Finding the pressure that gives FeCo2Ge (Heusler) a target lattice parameter a

This workflow looks for the pressure that brings the lattice parameter a of FeCo2Ge (Heusler) to 5.680 Å, with a tolerance of 0.005 Å. The calculations use PBE in GPAW 26.7.0. No run can be made at settings other than 0, 2.5, 5, 7.5 and 10 GPa.

Starting at 0 GPa, the calculation returns 5.747 Å. Because pressure usually shortens the lattice parameters, and the value so far is too high, the workflow moves to 2.5 GPa. This run gives 5.722 Å. From the last two runs, a linear estimate puts the target at about 6.7 GPa. The run is made at 7.5 GPa, the nearest available setting, and gives 5.677 Å. With this result inside the tolerance, the workflow stops, having used three runs in total.

The runs discussed so far appear below, listed in the order in which they were made.

```
pressure (GPa)  a (Å)
0               5.747
2.5             5.722
7.5             5.677
```